**YSc2Al2InN6 (C2): choice of strain along [010] under uniaxial stress for a target transverse strain**

The target is a transverse strain of 0.199 % for YSc2Al2InN6 (C2), with a tolerance of 0.040 %. The setting varied is strain along [010] under uniaxial stress. Each run is a PBE calculation in GPAW 26.7.0. Calculations can be run at -1.6, -0.8, +0.8 and +1.6 % and at no other settings.

The search starts at +1.6 %. The result there is -0.373 %. So far the result is too low. Since a crystal that is stretched in one direction usually shrinks across it, the search moves to +0.8 %. The value there is -0.191 %. A straight line through the last two runs reaches the target at about -0.91 %. The nearest available setting is -0.8 %. It gives 0.198 %. The search ends here, after three runs. The result is within the tolerance.